We seek the biaxial strain in the plane normal to [001] at which BeTe (zinc blende) has a volume per atom of 22.30 Å³ (tolerance 0.06 Å³). The volume per atom is calculated with PBE, using the unnamed code. The runs are restricted to -3, -1.5, -1, 0, +1, +1.5, +2, +2.5 and +3 %, and no other settings are available.

At 0 % the result is 22.71 Å³. At present the value is too high. It is known that stretching a crystal usually gives it more volume, so the search moves to -3 %. This gives 21.84 Å³. Linearly, the target would lie at about -1.41 %. The closest setting available is -1.5 %. It gives 22.28 Å³. The result agrees with the target of 22.30 Å³ within the tolerance, so no further runs are needed.